# Locating a target value of ionisation energy among films that contain bismuth

We sought, among 12 films that contain bismuth, a crystal with an ionisation energy of 5.4 eV, within 0.2 eV. The ionisation energy was calculated for one candidate at a time with PBEsol in GPAW.

The table below gives the band gap of each candidate, taken from earlier calculations.

| candidate | crystal structure | film | band gap (eV) |
|---|---|---|---|
| NbBiTe4(100) | Pmn2_1 | 5.7 Å | 0.4 |
| CdBiS2Cl(001) | Pnma | 6.3 Å | 1.1 |
| KMg3In2Bi3(100) | – | 7 Å, In at the surface | 0.2 |
| Al3InBi3As(010) | Cm | 11.1 Å | 0.3 |
| Bi2O3(010) | P2_1/c | 4.0 Å | 3.1 |
| Na3Bi(0001) | P6_3/mmc | 4.8 Å | 0.2 |
| KBiS2(11-20) | R-3m | 6.1 Å | 0.8 |
| GaInBi2(11-20) | P3m1 | 9.2 Å | 0.5 |
| BiVO4(001) | I4_1/a | 5.8 Å | 2.6 |
| Bi3SbTe4Se2(010) | Cm | 6.4 Å | 0.3 |
| CsNa2Bi(110) | Heusler | 11.5 Å | 0.2 |
| CsBiF6(11-20) | R-3 | 8.0 Å | 3.4 |

For films that contain bismuth, earlier calculations indicate that the ionisation energy is mostly higher where the band gap is larger. This relation informed the order in which candidates were examined.

1. The calculation for CsBiF6(11-20), the first candidate, gives 9.7 eV.
2. The value lies above the target. The next candidate, KBiS2(11-20), has a smaller band gap of 0.8 eV and yields 4.2 eV.
3. The last two results, connected by a straight line, point to a band gap of around 1.4 eV. Of those remaining, CdBiS2Cl(001) lies nearest at 1.1 eV and yields 5.4 eV.

This is the crystal sought, identified after three runs.